We look among 13 crystals with the rutile structure for one with a density of 1.8 g/cm³, to within 0.3 g/cm³. Each candidate is calculated separately with r2SCAN in VASP 6.6.1.

The table below gives the known mean atomic mass of each candidate.

```
candidate  mean atomic mass (u)
Zr2N                       65.5
Ti2N                       36.6
IrSe2                     116.7
SnO2                       50.2
Hf2N                      123.7
CaC2                       21.4
TiSe2                      68.6
Si2N                       23.4
OsS2                       84.8
AuO2                       76.3
CaI2                       98.0
SbO2                       51.3
Ru2N                       72.0
```

Among crystals with the rutile structure, a higher mean atomic mass has mostly gone with a higher density in earlier results, and this guides which candidate to try next.

Starting with Ti2N, we obtain 4.9 g/cm³.

Since the value is too high, the next choice is CaC2, whose mean atomic mass of 21.4 u is lower. It yields 2.1 g/cm³.

That meets the requirement, and this crystal is the one the search was after. The search took two runs.